At what strain along [11-20] under uniaxial stress does the mean nearest-neighbour distance of InN (wurtzite) come to 2.1533 Å, within 0.0005 Å? To answer this, we carried out HSE06 calculations with VASP 6.6.1. Only the settings -2.4, -1.6, -0.8 and 0 % are accessible in these calculations.

A first run at 0 % gives 2.1564 Å. Our value is too high. We know that stretching a crystal usually moves its atoms apart, so the next setting to try is −1.6 %, and it yields 2.1500 Å.

The linear estimate based on the last two runs is about −0.77 %. At −0.8 %, the nearest setting available, the result is 2.1533 Å. This is within the tolerance, so the search is complete.